## Screening crystals of four elements by volume per atom

This entry searches 12 crystals of four elements for one with a volume per atom of 31.31 Å³, allowing 0.60 Å³. I calculate candidates in turn with PBE, using VASP 6.6.1.

The candidates and their known mean atomic masses are:

```
candidate,mean atomic mass (u)
Li2CoNiO4 (P-3m1),24
LiFeNiPt (Pmmm),79
Ta3Al3CoPt2 (P-62c),119
KCr2FeO8 (C2/m),27
MgCdSeS (P3m1),62
La2VAlO6 (P4/mmm),45
BaNi4Cu5Ge4 (I4/mcm),70
ZrHfGe2O8 (P2),45
Ge2BiSb3Te8 (Cm),124
Sr2LaTaAs4 (C2/m),99
Hf2SiSnO8 (P2),53
Fe2Ni3Pd2Pt (Pmm2),87
```

The choice is guided by earlier results for crystals of four elements. In these, crystals with a higher mean atomic mass mostly also have a larger volume per atom. Starting with Li2CoNiO4, the volume per atom is 8.61 Å³. Since the value is too low, a higher mean atomic mass is needed. Ge2BiSb3Te8 has 124 u and gives 31.20 Å³. So this is the crystal that fits the target of 31.31 Å³. The search ends after two runs.